For Ga2In2Se3S (P3m1), the strain normal to the plane should reach −0.546 %, within 0.100 %. The task is to find the biaxial strain in the (0001) plane at which this happens. Each run is a PET-MAD-S 1.6+D3(BJ) calculation in UPET 0.3.1. The calculations can only be done at -2, -1, +1 and +2 %.

The first calculation is at −1 %. The result is 0.567 %.

So far the result is too high. Since a crystal that is stretched in a plane usually gets thinner across it, the next setting should be +2 %. The run with +2 % gives −1.233 %.

Following a straight line through the last two points, the target lies near +0.9 %. The next run is therefore at +1 %. It gives −0.611 %.

The result matches −0.546 % within the tolerance. So the search stops after three runs.

The next table summarizes the runs. Each row is one run, in the order it was made.

| strain (%) | normal strain (%) |
|---|---|
| −1 | 0.567 |
| 2 | −1.233 |
| 1 | −0.611 |